The task is to find the biaxial strain in the (001) plane that gives ZnAu (CsCl type) a strain normal to the plane of 3.9 % within 0.4 %. Each run is a PET-MAD-S 1.6 calculation in UPET. Only -2, -1, +1 and +2 % are available as settings for the runs.

A first calculation at +2 % returns -3.5 %. So far the value is too low. The next setting follows from the fact that a crystal that is stretched in a plane usually gets thinner across it, which points to +1 %. Its result is -1.8 %.

From the last two runs, a linear estimate lands at about -2.4 %. At -2 %, the closest setting available, the result is 3.9 %. That result is within the tolerance of the target, which ends the search.